This memo describes a search for the pressure at which Zn4TeSe2S (Pmm2) has a band gap of 1.96 eV, within 0.01 eV. Each run is a calculation with HSE06 in PySCF. Before these calculations, the structures were relaxed with PBEsol. Calculations can be run only at the following settings: 0, 1, 2 and 4 GPa.

The search begins at 2 GPa. The result is 1.86 eV.

The result is too low. To see which way to move, a second run is made at 4 GPa, giving 1.96 eV. The value falls within the tolerance of the target, which completes the search in two runs.